The question is at which strain along [110] under uniaxial stress the uniaxial stress of Sr3Hf2O7 (I4/mmm) equals -3.8 GPa, to within 0.5 GPa. It is answered by PBE calculations carried out in VASP 6.6.1. Runs are available only at the following settings: -2.4, -1.2, +1.2 and +2.4 %.

The first run is made at -1.2 % and gives -2.3 GPa. As more stretching needs more tensile stress, a value that is too high indicates on which side to continue. The next run uses -2.4 % and yields -4.6 GPa. -2.4 % and -1.2 % are neighbouring settings, and the target of -3.8 GPa lies between their results. Neither result is within the tolerance. The closer one is obtained with -2.4 %: -4.6 GPa. Linear interpolation between the two results reaches the target at about -2.0 %.